The task is to find, among 13 crystals that contain iron, a crystal with a maximum zone-centre phonon frequency without LO shift of 772.1 cm⁻¹, within 20.0 cm⁻¹. We calculate the maximum zone-centre phonon frequency without LO shift for one candidate after another, with PET-OMat-S in UPET.

The table below summarizes the bulk modulus of each candidate, taken from earlier calculations.

| candidate | structure | bulk modulus (GPa) |
|---|---|---|
| Fe3B | Cmcm | 167.1 |
| LiTiFePt | F-43m | 99.6 |
| FeCuSbAs | P3m1 | 90.7 |
| Zr2FeAu3 | R-3m | 138.6 |
| FeCoSiGe | P4mm | 170.5 |
| Na2FeCoAs2 | P-4m2 | 44.4 |
| Fe2Ni3PdPt2 | Pmm2 | 114.2 |
| FeNi3B4 | Pm | 263.0 |
| TiFeB2 | Pmn2_1 | 217.4 |
| GaFe2Co | P4/mmm | 144.4 |
| V4Fe4N | Imm2 | 190.8 |
| Fe3CoNi5Pt3 | Pmmm | 171.5 |
| FePb2 | rutile | 74.7 |

Earlier results for crystals that contain iron show that those with a higher bulk modulus mostly have a higher maximum zone-centre phonon frequency without LO shift. We use this to guide the choice of candidates.

For Zr2FeAu3, the first crystal we calculate, the maximum zone-centre phonon frequency without LO shift is 275.9 cm⁻¹.

Since the value is too low, the next candidate should have a higher bulk modulus. We take FeNi3B4, with 263.0 GPa, which gives 769.0 cm⁻¹.

Since this falls within the tolerance, this crystal is the answer, found after two runs.